Which of 10 crystals that contain gold has a Fermi velocity of 7.87 ×10⁵ m/s, within 0.30 ×10⁵ m/s? We calculate the Fermi velocity one candidate at a time with PBE+D3(BJ) in CP2K.

Earlier calculations provide the mean nearest-neighbour distance of each candidate, listed below.

| candidate | structure | mean nearest-neighbour distance (Å) |
|---|---|---|
| InAuSb2 | R3m | 2.73 |
| CdAu | CsCl type | 2.89 |
| AgAu2Sn | P-6m2 | 2.75 |
| InAgAu2 | F-43m | 2.87 |
| InAu | R-3m | 2.85 |
| ZnAu | CsCl type | 2.72 |
| In2Au | antifluorite | 2.85 |
| AlAuO2 | P4/mmm | 2.01 |
| AgAu2Bi | P-6m2 | 2.78 |
| InAu | P4/mmm | 2.92 |

Among crystals that contain gold, a larger mean nearest-neighbour distance mostly goes with a higher Fermi velocity, according to earlier results. The search uses this to pick candidates.

The first candidate is AgAu2Bi, and its Fermi velocity comes out at 8.52 ×10⁵ m/s. The last value lies above the target, so the next candidate needs a smaller mean nearest-neighbour distance. We choose InAuSb2 (2.73 Å), which gives 6.02 ×10⁵ m/s. The result is too low, so we move to a crystal with a larger mean nearest-neighbour distance: AgAu2Sn, with 2.75 Å. It gives 7.83 ×10⁵ m/s. With this result the crystal matches 7.87 ×10⁵ m/s, and the search stops after three runs.